**Finding the share of Rh replaced by Al that gives CuRhO2 (R-3m) a chosen shear modulus**

The aim is to find the share of Rh replaced by Al giving CuRhO2 (R-3m) a shear modulus of 46 GPa, accurate to 2 GPa. Each run is a PBEsol calculation in VASP. The set of possible runs is fixed: 0, 33.3, 66.7 and 100 %.

The first run, at 33.3 %, gives 55 GPa. This is above the target. With only one point, the direction is not yet clear, so we try 66.7 % next, which gives 69 GPa.

From a straight line through the last two runs, the target should lie near 12 %. A run at 0 %, the nearest setting on offer, gives 46 GPa. That is within the tolerance, and the search is complete.